## Zr7C3N4 (C2/m) and the biaxial strain in the (001) plane needed for a target mean nearest-neighbour distance

At which biaxial strain in the (001) plane does the mean nearest-neighbour distance of Zr7C3N4 (C2/m) reach 2.2872 Å, within 0.0020 Å? Calculations with PBE in VASP answer this. We can compute the crystal only at -1.6, -0.8, 0, +0.8 and +1.6 %.

At 0 %, the calculation returns 2.3086 Å. The current value is too high. It is known that stretching a crystal usually moves its atoms apart, so the search shifts to -0.8 % and finds 2.3001 Å. A linear estimate places the target around -2.01 %. We take the nearest setting, -1.6 %, and obtain 2.2885 Å. That is within the tolerance, so the search stops here.